Which of 15 crystals that contain silicon has an effective hole mass of 0.76 mₑ, within 0.10 mₑ? To find out, the effective hole mass was calculated for one candidate after another with PBE in Quantum ESPRESSO. The band gap of each candidate is already known from earlier calculations and is listed in the table below.

```
candidate,structure,band gap (eV)
LiSiGeN3,Cm,3.505
In2SiO5,Pnma,2.097
SiO2,P4_12_12,5.529
Si2As2O,Cmc2_1,1.232
ZnCdSiS4,Imma,0.576
SiAs2O7,P6_3/m,2.862
Mg2TiSiO6,Cm,2.109
SiGe3O8,Cmmm,1.913
TiSiO4,Pmn2_1,1.676
Si2GeSnO8,Pmmm,1.902
ZrHf2SiSe8,Cm,0.654
Si4GeC5,I-4m2,1.408
TiSi2SnO8,Immm,1.868
Si6GeSnO16,C2/m,3.153
Si11Ge,P-4m2,0.553
```

The choice of candidates was guided by earlier results for crystals that contain silicon, in which a larger band gap is mostly accompanied by a larger effective hole mass.

The first candidate is SiAs2O7, and its effective hole mass comes out as 2.76 mₑ. Since the result is too high, I moved to Si11Ge, whose band gap is smaller at 0.553 eV, and this gives 0.21 mₑ. The last two results give a linear estimate of about 1.051 eV for the band gap. Among those left, Si2As2O comes nearest at 1.232 eV, and its result is 0.74 mₑ. This is within the tolerance, so this crystal is the one that was being looked for.